Among 11 crystals that contain silicon, one is wanted with a minimum direct gap of 1.0 eV, give or take 0.2 eV. The minimum direct gap comes from SCAN calculations in VASP, run for one candidate at a time. The mean nearest-neighbour distance of each candidate comes from earlier calculations and is collected in the following table.

```
candidate    structure  mean nearest-neighbour distance (Å)
SiGe3            P-6m2                                 2.42
MgSiN2             R3m                                 1.78
Si3Ge5Sn2        I-4m2                                 2.47
SiGe7             P3m1                                 2.44
WSi2            P6_222                                 2.55
Si3N4           P6_3/m                                 1.73
Zr2Si3C5          P3m1                                 1.96
Si5Sn            I-4m2                                 2.40
SiC        zinc blende                                 1.88
SiO2          P4_2/mnm                                 1.76
Ca3SiO           Pm-3m                                 2.54
```

For crystals that contain silicon, earlier results point to a simple pattern: the mean nearest-neighbour distance and the minimum direct gap tend to move in opposite directions. A larger mean nearest-neighbour distance mostly means a smaller minimum direct gap, and the choice follows from that.

The search starts with SiGe3, which gives 0.5 eV. To bring the value up, a crystal with a smaller mean nearest-neighbour distance is needed. Si5Sn, with a mean nearest-neighbour distance of 2.40 Å, gives 0.5 eV. That is too low, so the next candidate has a smaller mean nearest-neighbour distance: SiC, with 1.88 Å. It gives 5.1 eV. Too high. Moving to a larger mean nearest-neighbour distance, the next choice is Zr2Si3C5 (1.96 Å), which yields 1.1 eV. That is close enough to 1.0 eV, which makes this the crystal the search was after.